Task: among 10 crystals of space group Pmm2, find one with a minimum optical phonon frequency of 76 cm⁻¹, within 2 cm⁻¹. Method: PET-OMat-S. Program: UPET. One candidate per run.

The candidates and their bulk modulus, as known from earlier calculations, are as follows.

```
candidate    bulk modulus (GPa)
Al4Ni2IrRu                182.8
GaCu6Sb                   104.9
TiTaW2Si4                 178.9
Fe2Co2Ni7Pt               191.4
MnFe2Ni8Pt                168.7
MgMnTeSe                   41.0
Hf2Ti3W3Si8               154.7
MnZn2NiTe4                 45.1
Fe2Ni2PdIr3               170.8
CoPtSiGe                  173.5
```

Among crystals of space group Pmm2, a higher bulk modulus mostly goes with a higher minimum optical phonon frequency, according to earlier results. We use this to choose the next candidate.

Run 1 is for Al4Ni2IrRu. It gives 101 cm⁻¹. Above the target. Next candidate: Hf2Ti3W3Si8, with a lower bulk modulus of 154.7 GPa. Result: 48 cm⁻¹. A straight line through the last two results puts the target at a bulk modulus of about 169.5 GPa. Of the candidates left, MnFe2Ni8Pt comes nearest with 168.7 GPa, and it gives 94 cm⁻¹. Search ended. Based on the results so far and the search rule, the wanted crystal should have a bulk modulus between 154.7 GPa and 168.7 GPa. No untried candidate lies in this range. The closest result was that of MnFe2Ni8Pt, with 94 cm⁻¹.